# Finding the strain along [0001] under uniaxial stress that gives Co3NiCu (R3m) a chosen volume per atom

We ask at which strain along [0001] under uniaxial stress the volume per atom of Co3NiCu (R3m) reaches 10.52 Å³, within 0.01 Å³, and answer with PBEsol calculations in Quantum ESPRESSO. We treat the settings as a discrete list: -1.6, -0.8, 0, +0.8 and +1.6 %. A run at any value outside this list is not possible.

A first calculation at +0.8 % gives 10.61 Å³.

The last value is too high, and stretching a crystal usually gives it more volume. So we step to 0 %, where the calculation returns 10.56 Å³.

A linear estimate from the last two runs points to about −0.64 %. We run at −0.8 %, the closest setting we have, and get 10.52 Å³.

This result meets the target within the tolerance, and the search ends.